To find the biaxial strain in the (0001) plane at which WMoSe4 (P-3m1) attains a volume per atom of 19.957 Å³, within 0.020 Å³, we performed a series of PBE+D3(BJ) calculations with VASP. Since runs are possible only at 0, +0.5, +1 and +1.5 %, the answer is restricted to these values.

An initial calculation at 0 % yields 19.802 Å³. It is known that stretching a crystal usually gives it more volume. As the current result was too low, this pointed to +0.5 % as the next setting, and the run there gave 19.962 Å³.

The result is thus within the tolerance, and the search concluded after two runs in total. An interpolation between the calculated points places the exact value of 19.957 Å³ at approximately +0.484 %.